Goal of this workflow: an effective electron mass of 0.89 mₑ (within 0.01 mₑ) for Ti2N2O (Cmc2_1), reached by adjusting the biaxial strain in the (010) plane. Each run is a PBEsol calculation in VASP. Only the following settings are available for runs: -1.5, -0.75, 0 and +1.5 %.

To begin, we calculate at 0 %. The result is 0.93 mₑ. That is too high, and one run does not tell us which way to go, so we try −1.5 % next. It gives 0.86 mₑ. A straight line through the last two runs reaches the target at about −0.86 %. The nearest available setting is −0.75 %, which gives 0.89 mₑ. This is within the tolerance of the target, so the search stops here.